Screening crystals that contain boron for a target minimum direct gap

My aim is a crystal among 14 crystals that contain boron with a minimum direct gap of 3.700 eV, give or take 0.200 eV. I run r2SCAN calculations in GPAW for one candidate after another. I start from earlier calculations, which give the mean nearest-neighbour distance for every candidate:

```
candidate   structure  mean nearest-neighbour distance (Å)
GaBAs2            R3m                               2.1806
Al2GaBN4         Pmm2                               1.8095
Al5BP6           P3m1                               2.2721
AlBAsN            R3m                               1.7957
GaB2P3           P3m1                               2.0275
AlB3As4         P-43m                               2.1626
AlB2AsP2         P3m1                               2.0746
YGa3B4O12         R32                               1.5073
In2B3N5          Imm2                               1.6888
AlBP2            P3m1                               2.1031
In2B3As5         Imm2                               2.2115
AlBN2           P-4m2                               1.6959
BaSc2B2O7         R32                               1.6194
Al3BSb2As2       Pmm2                               2.4424
```

I used a trend from earlier results for crystals that contain boron. Those with a larger mean nearest-neighbour distance mostly have a smaller minimum direct gap. Starting with AlB3As4, I get 1.116 eV for the minimum direct gap. Since the result is too low, I moved to AlBN2, whose mean nearest-neighbour distance is smaller at 1.6959 Å. The result is 3.650 eV. This crystal meets the target of 3.700 eV, and I stopped the search here.